Goal: a density of 6.257 g/cm³ for MgZnSn2O6 (R3), within 0.010 g/cm³, by adjusting the biaxial strain in the (0001) plane. All runs use rigid-ion Morse in LAMMPS 22 Jul 2025. In this workflow I am limited to the settings -1.5, -0.75, 0, +0.75 and +1.5 %.

The first run, at +0.75 %, gives 6.139 g/cm³.

At this point the result was too low. It is known that stretching a crystal usually lowers its density, so the next run used −0.75 % and gave 6.258 g/cm³. The value is within the tolerance, which completes the search in two runs.